At which pressure does Ba2ZrTiO6 (P4/mmm) have a minimum direct gap of 2.36 eV, within 0.01 eV? The calculations below, done with PBEsol in VASP, answer this. The crystal structures had been relaxed with PBE before these calculations. Settings other than 0, 4, 8 and 16 GPa cannot be run.

I started at 0 GPa, which gives 2.25 eV. With the first run at the limit of the range giving a value that was too low, every remaining setting lies on one side of it. Next in line was 4 GPa, which gave 2.31 eV. The linear estimate from the last two runs is about 7.3 GPa. The closest setting available is 8 GPa, giving 2.36 eV. This lies within the tolerance of the target, which ends the search.